Setting the effective electron mass of MgZnW2O8 (P2) by varying the biaxial strain in the (001) plane

The task is to find the biaxial strain in the (001) plane at which MgZnW2O8 (P2) has an effective electron mass of 1.544 mₑ, to within 0.020 mₑ. Each run uses PBE in VASP. Runs can only be done at 0, +1, +2 and +3 %. Nothing in between is available.

We start at 0 % and obtain 1.722 mₑ. With the first run at an extreme setting giving too high a value, there was only one way to go, and +1 % was run next, giving 1.590 mₑ.

The value moved toward the target without reaching it. Going further, to +2 %, gives 1.500 mₑ. The search ends without a setting inside the tolerance. 1.544 mₑ falls between the results for +1 % and +2 %. Closest: +2 %, with 1.500 mₑ. Interpolating linearly between the two gives roughly +1.5 %.

Below, the runs discussed above are listed in the sequence in which they were performed.

```
strain (%)  electron mass (mₑ)
0                        1.722
1                        1.590
2                        1.500
```